### Target density among crystals of three elements

Among 10 crystals of three elements, one with a density of 6.6 g/cm³, within 0.2 g/cm³, is sought. Candidates are calculated one at a time with r2SCAN+rVV10+SOC in the unnamed plane-wave code.

Already known for all candidates is the mean atomic mass:

| candidate | structure | mean atomic mass (u) |
|---|---|---|
| WMoN2 | P3m1 | 77 |
| Al3Cu2Ru | P4/mmm | 52 |
| Cu2AgSn | P-6m2 | 88 |
| Bi2Te2S | R-3m | 141 |
| Si4SnC5 | R3m | 29 |
| Ga3InSe4 | P3m1 | 80 |
| GaCuS2 | I-42d | 49 |
| LaIn2N3 | P-3m1 | 68 |
| NbSiC2 | P6_3mc | 36 |
| Zr5AuSn3 | P6_3/mcm | 112 |

Among crystals of three elements, those with a higher mean atomic mass have mostly had a higher density in earlier results, and the choice of candidates follows this.

WMoN2 comes first and gives 11.0 g/cm³. Since the value is too high, the search moves to a lower mean atomic mass: Si4SnC5 (29 u), giving 4.2 g/cm³. A linear estimate from the last two results places the target near a mean atomic mass of 46 u. The closest remaining candidate is GaCuS2, at 49 u, giving 4.5 g/cm³. Too low. Next is LaIn2N3, whose mean atomic mass is higher at 68 u, giving 7.9 g/cm³. The last two results, joined by a straight line, reach the target at a mean atomic mass of about 61 u. Of the remaining crystals, Al3Cu2Ru with 52 u is closest. It gives 6.6 g/cm³. With the result inside the tolerance of the target, this crystal is the one sought. The search took five runs.